## Search over pressure for a given lattice parameter a of ZrTi3Si2Ge2 (Pm)

For ZrTi3Si2Ge2 (Pm), the lattice parameter a depends on the pressure. Runs with CHGNet 0.3.0 in the chgnet package find the pressure that gives 5.0262 Å, within 0.0060 Å. Only the settings 0, 4, 8, 12 and 16 GPa can be computed.

Start at 0 GPa. The run gives 5.1301 Å.

The value so far is too high. Since pressure usually shortens the lattice parameters, the next setting is 8 GPa. It gives 5.0578 Å.

From the last two runs, a straight line puts the target at about 11.5 GPa. At 12 GPa, the closest setting, the run gives 5.0303 Å.

The setting 12 GPa gives 5.0303 Å, which meets the target. The search used three runs.